The question is which pressure brings the maximum zone-centre phonon frequency without LO shift of AlNi (CsCl type) to 323.71 cm⁻¹, within 0.70 cm⁻¹. It is answered with r2SCAN in the unnamed code. The data set covers 0, 1.5, 3 and 4.5 GPa and no other settings.

The search begins at 0 GPa, with a result of 309.24 cm⁻¹.

The first result, from an end setting, was too low. Settings on one side are all that is left. We try 3 GPa next. The result is 318.95 cm⁻¹.

A linear estimate from the last two runs gives about 4.5 GPa. We run at the nearest setting, 4.5 GPa, and get 323.58 cm⁻¹.

The result is within the tolerance, so no further run is needed.